### Search over share of S replaced by Se for a chosen band gap of SnS2 (I-42d)

Which share of S replaced by Se gives SnS2 (I-42d) a band gap of 2.769 eV, within 0.030 eV? Each run is a PBE0 calculation in VASP. Structures were relaxed beforehand with PBEsol. Runs are limited to 0, 25, 62.5, 87.5 and 100 %.

Run 1 at 0 % yields 3.627 eV. The first run used a setting at one end of the available range, and its value came out too high. Only settings on one side remain, so the next run uses 62.5 %. It gives 2.949 eV. The last two points put the target near 79 % on a straight line. Run at 87.5 %, the nearest available, gives 2.749 eV. That is near enough to 2.769 eV, so the search ends after three runs.